Selecting from crystals that contain magnesium by formation energy

Among 8 crystals that contain magnesium, the search looks for a formation energy of -0.28 eV/atom, within 0.05 eV/atom. Each candidate receives its own calculation with PBE+D3(BJ) in SIESTA 5.4.2.

The following table gives the volume per atom of each candidate from earlier calculations.

```
candidate   structure  volume per atom (Å³)
MgHg3Te2S2       P3m1                29.648
MgZnHg2Te4        I-4                33.181
MgSiP2         Pna2_1                20.789
MgSiAs2        Pna2_1                23.540
MgZn6O7          Imm2                12.137
MgSnN2           P3m1                14.463
MgSiN2         Pna2_1                10.719
MgSiSb2        Pna2_1                30.298
```

For crystals that contain magnesium, earlier results link a larger volume per atom to a higher formation energy in most cases. The choice of the next candidate follows this trend.

Starting with MgHg3Te2S2, the search obtains -0.48 eV/atom. Since the value lies below the target, the search picks MgZnHg2Te4, whose volume per atom of 33.181 Å³ is larger. It gives -0.32 eV/atom. This crystal is the one the search looks for, so the search stops here.